This search targets an effective hole mass of 1.14 mₑ, within 0.01 mₑ, for KF (rock salt). The variable is the share of F replaced by H, and PBEsol calculations in VASP supply each value. We restrict the runs to 25, 50, 75 and 100 %, and no intermediate settings are computed.

The first run, at 50 %, gives 1.17 mₑ.

This is too high, and a single run does not show which way to go, so a second run follows at 75 %. It gives 1.12 mₑ. The search ends without a match. Settings 50 % and 75 % bracket the target of 1.14 mₑ, yet both miss it by more than the tolerance. The nearer result belongs to 75 %, at 1.12 mₑ, and a straight line through the two results crosses the target at about 65 %.